## Target mean nearest-neighbour distance of Ir (fcc) and the shear strain between [001] and [110] that yields it

Using the unnamed code with r2SCAN, we locate the shear strain between [001] and [110] at which Ir (fcc) reaches a mean nearest-neighbour distance of 2.673 Å to within 0.003 Å. The available settings are limited to 0, +2.25, +4.5 and +6.75 %.

A first run at +2.25 % gives a value of 2.696 Å. This is too high, and a single run does not show which way to go, so we add a run at +6.75 %. It gives 2.654 Å.

From a straight line through the two most recent runs, the target lies at roughly +4.7 %. At +4.5 %, the closest available setting, we find 2.675 Å. This satisfies the tolerance, and the search concludes.